# Biaxial strain in the (0001) plane required for a given volume per atom in Si (P6_3/mmc)

At what biaxial strain in the (0001) plane does the volume per atom of Si (P6_3/mmc) come to 21.17 Å³, within 0.06 Å³? Calculations with SCC-DFTB in DFTB+ answer this. The runs are restricted to 0, +1.2, +2.4 and +3.6 %.

The first run, at +1.2 %, gives 20.75 Å³.

With the current value too low, the search moves to +2.4 %, because stretching a crystal usually gives it more volume. This setting gives 21.14 Å³. This meets the target within the tolerance and concludes the search.